At what biaxial strain in the (100) plane does the volume per atom of Si4SnC5 (I-4m2) come to 11.52 Å³, within 0.03 Å³? Calculations with PET-MAD-S 1.6 in UPET provide the answer. I could run the calculations only at the following settings: -1.5, -0.75, 0, +0.75 and +1.5 %.

I began at 0 %, which gave 11.38 Å³. It is known that stretching a crystal usually gives it more volume. Because the current value was too low, this pointed to +0.75 % as the next setting, and the run there gave 11.52 Å³. Since this value lies within the tolerance, no further runs were needed, and the search took two runs in total.